**Solving for biaxial strain in the (0001) plane: the band gap of MoSe2 (P6_3/mmc)**

We look for the biaxial strain in the (0001) plane that brings the band gap of MoSe2 (P6_3/mmc) to 0.68 eV within 0.01 eV, using LDA in CP2K. Runs are possible at 0, +1.2, +2.4 and +3.6 %, and at no other setting.

We begin with 0 %. The result is 0.75 eV. The run at the extreme setting returns a value above the target. This leaves settings on one side only, and the next candidate there is +1.2 %. It yields 0.71 eV. A straight line through the last two runs reaches the target at about +2.1 %. The nearest available setting, +2.4 %, gives 0.68 eV. That is close enough to the target 0.68 eV, and the search ends. It takes three runs in total.